The task was to find the biaxial strain in the (001) plane that brought the minimum direct gap of ScGaSiGeO7 (P1) to 5.936 eV, within 0.004 eV. Each run was an HSE06 calculation done in the unnamed code. As a first step, done beforehand, the crystal structures had been relaxed with r2SCAN. We restricted ourselves to -3, -2, -1 and 0 %, because no calculations could be carried out at any other setting.

At −1 %, the first calculation gave 5.897 eV. The result was too low. With only one point we could not know which way to go, so a second run at 0 % followed. It gave 5.833 eV. A linear estimate from the last two runs put the target near −1.6 %. We used −2 %, the closest setting we could take, and obtained 5.935 eV. This met the target of 5.936 eV within the tolerance, so we stopped.